## Finding the strain along [110] under uniaxial stress that gives BeSe (zinc blende) a chosen volume per atom

For BeSe (zinc blende), the volume per atom should reach 16.789 Å³, give or take 0.020 Å³. The setting varied is the strain along [110] under uniaxial stress, and each run uses PET-OMAD-S in UPET. Runs are available only at the following settings: -2, -1, 0, +1 and +2 %.

The first calculation is done at +1 % and comes out at 16.981 Å³.

So far the result is too high. It is known that stretching a crystal usually gives it more volume, which points the search toward -1 %. That run gives 16.787 Å³.

That falls within the tolerance, which completes the search in two runs.

To hit 16.789 Å³ exactly, interpolation between the runs gives a setting of about -0.98 %.